Using PET-OMat-S in UPET, we calculate the elastic constant C33 of 11 crystals of four elements one at a time until one reaches 84.30 GPa, within 10.00 GPa.

Earlier calculations give the mean nearest-neighbour distance of each candidate:

| candidate | structure | mean nearest-neighbour distance (Å) |
|---|---|---|
| Fe2Ni2Pt5Si | P4/mmm | 2.624 |
| Al3NiIrRu | P3m1 | 2.544 |
| HgPbSeS | P3m1 | 2.719 |
| Al5Ga3B2As10 | R3m | 2.360 |
| Ti3Co3Si2Ge | P-6 | 2.425 |
| La2AlCo2As | P4mm | 2.633 |
| MgCo6Si3Ge3 | P-6m2 | 2.384 |
| Lu5Y2GaN8 | P4/mmm | 2.321 |
| Ba3NiP2O | P4/mmm | 2.526 |
| GaIn3Sb2As2 | R3m | 2.689 |
| Ce2AlCo2As | P4mm | 2.618 |

Among crystals of four elements, a larger mean nearest-neighbour distance mostly goes with a lower elastic constant C33, according to earlier results. This guides our next pick.

We start with MgCo6Si3Ge3, whose elastic constant C33 comes out at 415.28 GPa. That is too high, so we turn to a crystal with a larger mean nearest-neighbour distance: HgPbSeS, with 2.719 Å. It gives 45.48 GPa. The last two results, on a straight line, place the target at a mean nearest-neighbour distance near 2.684 Å. GaIn3Sb2As2 lies closest with 2.689 Å and gives 83.26 GPa. This crystal meets the requirement, and we end the search.